Calculations with r2SCAN in VASP 6.6.1 were used to find the share of Cd replaced by Mg at which CdO (rock salt) has a density of 3.757 g/cm³, within 0.200 g/cm³. No runs can be made at settings other than 0, 25, 50, 75 and 100 %.

First, a run at 75 % was made, giving 4.883 g/cm³. Too high a value was obtained, and one run does not show which way to go. A second run at 25 % gave 7.081 g/cm³. Going in the other direction, a run at 100 % was made, giving 3.626 g/cm³. The tolerance is met by this value, so the search was concluded.